At what pressure does the lattice parameter a of B3Sb2N5 (R3m) reach 2.79 Å, within 0.01 Å? Calculations with PBEsol in VASP 6.6.1 were used to find out. Calculations are available only at the following settings: 0, 2.5, 5 and 10 GPa.

Starting from 0 GPa, the first result is 2.84 Å. The value so far is too high. Since pressure usually shortens the lattice parameters, the next setting to try is 5 GPa, which gives 2.82 Å. A straight line through the last two runs reaches the target at about 12.5 GPa. The nearest available setting is 10 GPa, which gives 2.80 Å. This is within the tolerance of the target, so the search stops here after three runs.